To find the biaxial strain in its plane that brings the band gap of GeBiSbS4 (single layer) to 0.644 eV (within 0.009 eV), I ran a series of PBEsol calculations with VASP. For this one, runs can be done at 0, +0.5, +1 and +2 % and nowhere in between.

At 0 % the result is 0.691 eV.

Too high on the first try, and that try was already at one end of the range. So the remaining candidates all lie on one side, and the next run uses +0.5 %, giving 0.646 eV. The result is within the tolerance around the target, which ends the search after two runs.